## Finding the biaxial strain in the (100) plane at which BaSrTi2O6 (P4/mmm) reaches a set volume per atom

Using rigid-ion Morse in LAMMPS, runs at several settings of biaxial strain in the (100) plane are made until the volume per atom of BaSrTi2O6 (P4/mmm) lies within 0.03 Å³ of 12.58 Å³. Runs can be done only at -2.4, -1.2, 0, +1.2 and +2.4 %.

The first run, at 0 %, gives 12.45 Å³.

Next step: +1.2 %, chosen because the value is too low and stretching a crystal usually gives it more volume. This run gives 12.59 Å³.

This is within the tolerance, so the search ends here.